Searching among crystals of space group P3m1 for a given longitudinal speed of sound

Calculations with r2SCAN in the unnamed plane-wave code are used to search 11 crystals of space group P3m1 for one whose longitudinal speed of sound comes to 3.4 km/s, allowing a deviation of 0.1 km/s, with one candidate calculated at a time.

Earlier calculations have already provided the mean nearest-neighbour distance for every candidate, and these values are collected below.

```
candidate   mean nearest-neighbour distance (Å)
ZrTiVN3                                  2.1334
TiTaMoP3                                 2.4812
Hf2TiCN2                                 2.2080
Cd2HgSe2S                                2.6062
GaInN2                                   1.9942
GaNiCu                                   2.4653
GaAlSb2                                  2.6613
TiAl2Rh                                  2.6285
MgCdO2                                   2.0226
Zn3CdTe3Se                               2.6263
AlGaBi2                                  2.7506
```

Among crystals of space group P3m1, a larger mean nearest-neighbour distance has mostly gone together with a lower longitudinal speed of sound in earlier results, which provides a guide for the search.

The first candidate is Zn3CdTe3Se, and its longitudinal speed of sound is calculated to be 3.7 km/s. Since this is too high, a crystal with a larger mean nearest-neighbour distance is taken next: GaAlSb2, with a mean nearest-neighbour distance of 2.6613 Å, which gives 4.5 km/s. This result for GaAlSb2 departs from the expected trend and moves away from the target, a sign that other factors besides the mean nearest-neighbour distance play a part. The search is therefore continued. With the value too high, the next choice is AlGaBi2, which has a larger mean nearest-neighbour distance of 2.7506 Å and gives 3.4 km/s. It follows that this is the crystal being looked for, found after three runs.